# Tuning the density of La4Cu2AgHgSb8 (I-42m) by strain along [001] under uniaxial stress

We look for the strain along [001] under uniaxial stress that brings the density of La4Cu2AgHgSb8 (I-42m) to 7.880 g/cm³, within 0.006 g/cm³, calculating each setting with PET-MAD-S 1.6 in UPET 0.3.1. Only the settings -3, -2, -1 and 0 % are available, so the search is limited to these values.

Run one is at 0 %. It gives 7.800 g/cm³. The value so far is too low. Since stretching a crystal usually lowers its density, we move to −1 %, which gives 7.836 g/cm³. A straight line through the last two runs reaches the target at about −2.2 %. The nearest available setting is −2 %, which gives 7.866 g/cm³. This moved in the right direction, though not far enough. The next run is further on, at −3 %, and gives 7.896 g/cm³. The search stops here. The results for −3 % and −2 %, adjacent settings, enclose the target of 7.880 g/cm³, but neither is close enough. We record −2 %, with 7.866 g/cm³, as the closest, and estimate by linear interpolation that the target would be reached at about −2.5 %.